# Adjusting share of Ca replaced by Cd to reach a chosen volume per atom for CaF2 (fluorite)

The question is at what share of Ca replaced by Cd the volume per atom of CaF2 (fluorite) reaches 13.05 Å³, to within 0.01 Å³. It is answered by calculations with PET-OMAD-S in UPET 0.3.1. The set-up allows 0, 25, 50, 75 and 100 % only, so any answer has to come from one of these.

The first run, at 75 %, gives 13.12 Å³. Too high so far. A second run at 100 % is needed to see which way to move. Result: 13.05 Å³. That is near enough to 13.05 Å³. Search finished after two runs.